To find the pressure that gives LiHgB2C2 (P-3m1) a volume per atom of 10.28 Å³ within 0.05 Å³, I ran a series of PBE+D4 calculations with CP2K 2026.2. Only a fixed set of settings could be run, namely 0, 2, 4, 6 and 8 GPa.

I began at 2 GPa, which gave 10.14 Å³.

It is known that pressure lowers the volume per atom. Because the current value was too low, this pointed to 0 GPa as the next setting, and the run there gave 10.40 Å³.

This search found no suitable setting. For the neighbouring settings 0 GPa and 2 GPa, the results lie on either side of 10.28 Å³, each outside the tolerance. I take 0 GPa, at 10.40 Å³, as the closest, and linear interpolation suggests about 0.9 GPa.